Finding the share of S replaced by Se that gives a target lattice parameter a for ZrS2 (single layer)

Calculations with GFN1-xTB in tblite were used to find the share of S replaced by Se at which the lattice parameter a of ZrS2 (single layer) is 3.83 Å, within 0.01 Å. Only 0, 25, 50, 75 and 100 % can be run, and nothing in between.

I began at 0 % and got 3.79 Å. Result of the first run is too low, and it was taken at the outermost setting. The search therefore continues on the only side left, with 50 %, giving 3.83 Å. The target was 3.83 Å, and this result is within the tolerance, which ends the search.